### The strain along [001] under uniaxial stress at which TiN (rock salt) reaches a target density

This section searches for the strain along [001] under uniaxial stress that brings the density of TiN (rock salt) to 5.46 g/cm³, within 0.01 g/cm³. All runs use PBE in ABINIT 10.8.3. The calculations are possible at -3, -1.5, 0, +1.5 and +3 % and at no other setting.

We begin with a run at 0 %, which gives 5.36 g/cm³.

The current value is too low, and stretching a crystal usually lowers its density. The next setting is therefore -3 %. It returns 5.46 g/cm³. This lies within the tolerance of the target, so the search ends after two runs.